Which pressure gives Si2Ge3Sn2C (R3m) a lattice parameter a of 3.85 Å, within 0.01 Å? Runs with PBEsol in VASP 6.6.1 settle it. You can run the calculation at 0, 1, 2 and 3 GPa, but at no other setting.

At 0 GPa, the first result is 3.92 Å. The current result is too high. Because pressure usually shortens the lattice parameters, the step goes to 1 GPa. It gives 3.89 Å. A straight line through the last two runs reaches the target near 2.3 GPa. The nearest available setting is 2 GPa, which gives 3.87 Å. The linear estimate from the last two runs is about 3.0 GPa, so the next run is at 3 GPa, the closest available setting: 3.85 Å. That meets the target 3.85 Å within the tolerance. Search complete after four runs.